**Setting the density of states near the Fermi level of Zn4GaNi5 (P4/m) through adjustment of the strain along [001] under uniaxial stress**

The aim is to find the strain along [001] under uniaxial stress at which the density of states near the Fermi level of Zn4GaNi5 (P4/m) reaches 0.449 states/eV per atom, to within 0.004 states/eV per atom. This is answered with LDA calculations in CP2K 2026.2. The crystal structures were relaxed beforehand with PBE, a different method from the one used for the values here. Runs may be carried out at -3.6, -2.4, -1.2 and 0 %, and at no other settings.

Starting at 0 % yields 0.534 states/eV per atom. The first run was made at one end of the range of settings, and its value came out too high. Only settings on one side of it therefore remain, so -2.4 % was run next, giving 0.471 states/eV per atom. Fitting a straight line to the last two results puts the target at roughly -3.2 %. The closest setting that can be used is -3.6 %, and it gives 0.450 states/eV per atom. This is within tolerance of the target, so the search ends here.